### Locating a crystal with a given shear modulus among crystals that contain strontium

We have 11 crystals that contain strontium and want one with a shear modulus of 24.0 GPa, give or take 3.0 GPa. The shear modulus is obtained from PBE calculations in the unnamed plane-wave code, for one candidate after another.

We already have the formation energy for each candidate from previous calculations:

```json
[
  {"candidate": "Sr2ScVO6 (I4/m)", "formation energy (eV/atom)": -2.95},
  {"candidate": "Sr2MgNb2PbO9 (P-3m1)", "formation energy (eV/atom)": -2.64},
  {"candidate": "Ba3Sr (Fm-3m)", "formation energy (eV/atom)": 0.00},
  {"candidate": "SrHf2PbO6 (Pmm2)", "formation energy (eV/atom)": -2.90},
  {"candidate": "SrCa2 (C2/c)", "formation energy (eV/atom)": 0.01},
  {"candidate": "Sr6AlGaN6 (P-6)", "formation energy (eV/atom)": -0.70},
  {"candidate": "BaSrCd4Sb4 (P2/m)", "formation energy (eV/atom)": -0.54},
  {"candidate": "BaSr3 (Fm-3m)", "formation energy (eV/atom)": 0.01},
  {"candidate": "Sr4VAlO8 (C2/m)", "formation energy (eV/atom)": -2.81},
  {"candidate": "SrCaGe2O6 (P4/mmm)", "formation energy (eV/atom)": -2.15},
  {"candidate": "Sr2GaSbO6 (P4/mmm)", "formation energy (eV/atom)": -2.13}
]
```

In earlier results for crystals that contain strontium, candidates with a higher formation energy have mostly had a lower shear modulus, which points the search in a useful direction. Our first choice is Sr4VAlO8. Its shear modulus is 71.8 GPa. That is too high, so next we take a crystal with a higher formation energy: Sr6AlGaN6, whose formation energy is -0.70 eV/atom. It gives 35.8 GPa. Fitting a straight line to the last two results gives a formation energy of about -0.01 eV/atom for the target. The best match left is Ba3Sr, with 0.00 eV/atom, and it gives 5.5 GPa. The linear estimate from the last two results places the target near a formation energy of -0.43 eV/atom. The closest remaining candidate is BaSrCd4Sb4, at -0.54 eV/atom, which yields 17.3 GPa. There is no match, then. According to both the search rule and the results in hand, the crystal we want ought to have a formation energy somewhere between -0.70 eV/atom and -0.54 eV/atom. None of the untried candidates lies between those values. Of everything computed, BaSrCd4Sb4 came closest, at 17.3 GPa.